Target: a Young's modulus of 254.3 GPa, within 10.0 GPa. Candidates: 13 crystals of four elements. Method: PBEsol in VASP 6.6.1, one calculation at a time.

We start from known values. Earlier calculations give the following formation energy for the candidates:

| candidate | structure | formation energy (eV/atom) |
|---|---|---|
| BaAlSiH | P3m1 | -0.47 |
| AlGaInP3 | Cm | -0.37 |
| K2LaLuTe4 | C2/m | -1.38 |
| LiAgB2Te4 | I-4 | 0.01 |
| NaLiSi4N6 | Cm | -1.22 |
| CuTeCN | P6_3mc | 0.38 |
| ZrHfGe2O8 | I-4 | -2.72 |
| K2AlInTe4 | I-42m | -0.71 |
| TaNbV2O10 | P4 | -2.62 |
| HfBN2Cl | I-4m2 | -1.26 |
| KIn2TlC2 | P-6m2 | 0.85 |
| ZnAlGaSe4 | I-4 | -0.70 |
| K3Ta2NbO9 | P4/mmm | -2.72 |

Among crystals of four elements, earlier results link the two properties. When the formation energy is higher, the Young's modulus is mostly lower. The choice follows this.

For KIn2TlC2, the first candidate, the calculation gives 67.8 GPa. The result is below the target. So the next pick is K2LaLuTe4, with a lower formation energy of -1.38 eV/atom. It gives 43.1 GPa. For K2LaLuTe4 the value went the wrong way. The rule of thumb failed here. The formation energy is not the only factor. The search continues. Since the result is too low, the next candidate has a lower formation energy. This is ZrHfGe2O8, with -2.72 eV/atom. Its result: 252.2 GPa. That is close enough to 254.3 GPa. This crystal is the answer.